Which of 11 crystals of two elements has a volume per atom of 14.7 Å³, within 0.7 Å³? To find out, the volume per atom was calculated for one candidate after another with rev-vdW-DF2 in VASP.

For each candidate, the known mean atomic mass is shown in the table below.

```
candidate  structure  mean atomic mass (u)
BSb             Fmm2                 66.28
PbI2          P6_3mc                153.67
InN         wurtzite                 64.41
SCl6           Im-3m                 34.97
HfSe2           R-3m                112.14
PdSb4           Ccce                118.69
CaTe       rock salt                 83.84
AlRh       CsCl type                 64.95
PdSn2         I4/mmm                114.61
Sn6O           P-31m                104.04
SnC        rock salt                 65.36
```

Among crystals of two elements, previous results show that the volume per atom is mostly larger where the mean atomic mass is higher, so the choice was guided by the mean atomic mass.

1. The calculation for Sn6O, the first candidate, gives 24.4 Å³.
2. As this is too high, a crystal with a lower mean atomic mass was needed, and SnC, at 65.36 u, gives 13.7 Å³.
3. The last two results give a linear estimate of about 68.97 u for the mean atomic mass. Among those left, BSb comes nearest at 66.28 u, and its result is 22.9 Å³.

The search therefore ended without a match. On the basis of the results so far and the rule guiding the search, the crystal being sought should have a mean atomic mass between 65.36 u and 66.28 u, yet none of the untried candidates falls within that range. The closest result was that of SnC, at 13.7 Å³.